**A survey of crystals that contain fluorine for a chosen minimum direct gap**

Calculations with PBE+D3(BJ) in Quantum ESPRESSO 7.5 are used to identify which of 12 crystals that contain fluorine reaches a minimum direct gap of 5.5 eV, within 0.2 eV, by taking the candidates one at a time.

Each candidate's volume per atom is available from earlier calculations, and the table that follows sets these values side by side.

```
candidate            volume per atom (Å³)
CaSnF4 (P4/nmm)                     15.16
CaBiS2F (P4/nmm)                    21.12
LiAsNF (R3m)                        12.25
BaBiS2F (P4/nmm)                    24.51
Ba3CdF8 (Pm-3m)                     18.35
Rb4SrSe2F2 (P4/mmm)                 41.15
GeSnF8 (C2/m)                       13.32
H3OF (Pnma)                          8.25
K4SrSe2F2 (P4/mmm)                  36.02
AlOF (Pmmn)                         10.24
SrLi4Se2F2 (P4/mmm)                 20.87
KNaZn2F6 (Fm-3m)                    13.37
```

For crystals that contain fluorine, earlier results suggest that the volume per atom and the minimum direct gap tend to move in opposite directions: a larger volume per atom mostly comes with a smaller minimum direct gap. This guides the choice of candidates.

We start with SrLi4Se2F2, for which the calculation gives 1.6 eV. The result falls short of the target. We therefore choose H3OF, with its smaller volume per atom of 8.25 Å³, and the calculation gives 6.9 eV. From the last two points, a straight line reaches the target at a volume per atom of about 11.58 Å³. We therefore calculate LiAsNF, whose volume per atom of 12.25 Å³ is closest, and obtain 2.4 eV. The linear estimate based on the two most recent results is a volume per atom of about 9.49 Å³. AlOF comes closest among the remaining crystals, at 10.24 Å³, and gives 5.5 eV. This crystal is therefore the one the search was looking for.